Tuning the lattice parameter b of Cr3SnO8 (C2/m) through the pressure

The aim of this part of the work was to locate the pressure for which the lattice parameter b of Cr3SnO8 (C2/m) equals 5.944 Å within a tolerance of 0.002 Å. The calculations were carried out with PBEsol in VASP. Since runs are possible only at 0, 3, 6 and 9 GPa, the answer is restricted to these values.

We began at 0 GPa, where the calculation yields 5.977 Å. It is known that pressure usually shortens the lattice parameters. As the current result was too high, this pointed to 3 GPa as the next setting, and the run there gave 5.960 Å.

The straight line defined by the last two results crosses the target at approximately 5.8 GPa, so the next run was made at 6 GPa, the nearest available setting. It yields 5.944 Å. This value lies within the tolerance, so the search was complete after three runs.